At which pressure does the lattice parameter a of CsF (rock salt) come to 5.75 Å, within 0.02 Å? This was determined from PET-MAD-S 1.6+D3(BJ) calculations in UPET 0.3.1. Within this study, runs can be made at 0, 2, 4 and 6 GPa and at no other setting.

We started at 6 GPa, which gives 5.68 Å. At this stage the result was too low. It is known that pressure usually shortens the lattice parameters, so 2 GPa was chosen next, giving 5.85 Å. Linear estimation from the last two results places the target near 4.4 GPa, so we ran 4 GPa, which yields 5.76 Å. No further settings were tried, as this value falls within the tolerance. The search thus required three runs.

All calculations from this search appear in the following table, in the order in which they were run.

```
pressure (GPa),a (Å)
6,5.68
2,5.85
4,5.76
```